Among 13 crystals that contain aluminium, the one with a shear modulus of 115.2 GPa, within 4.0 GPa, was sought by calculating one candidate after another with PET-OMAD-S in UPET 0.3.1.

The following table gathers the formation energy of the candidates, taken from earlier calculations.

```
candidate      structure  formation energy (eV/atom)
TiAl6W            P4/mmm                       -0.28
AlN          zinc blende                       -1.47
Al6P5N              P31m                       -0.65
Al3In3AsP5            Cm                       -0.35
Al3InSb2As2           Pm                       -0.22
Al2Cu2Se3S            C2                       -0.65
Al2CuPt             P2/m                       -0.50
Al2InSb2As          Imm2                       -0.16
ScAlInAs3           Imm2                       -0.45
AlN                  R3m                       -1.48
Al2CdTe4             I-4                       -0.40
Al4SbP3            P-43m                       -0.41
Ti6AlInC2         P4/mmm                       -0.64
```

Earlier results for crystals that contain aluminium show that those with a higher formation energy mostly have a lower shear modulus, and this guided the choice of candidates.

Starting with Al3InSb2As2, the calculation yields 27.1 GPa. The value is too low, which points to a crystal with a lower formation energy, and AlN (zinc blende), whose formation energy is -1.47 eV/atom, yields 114.3 GPa. This is the crystal that was sought, and the search ends here.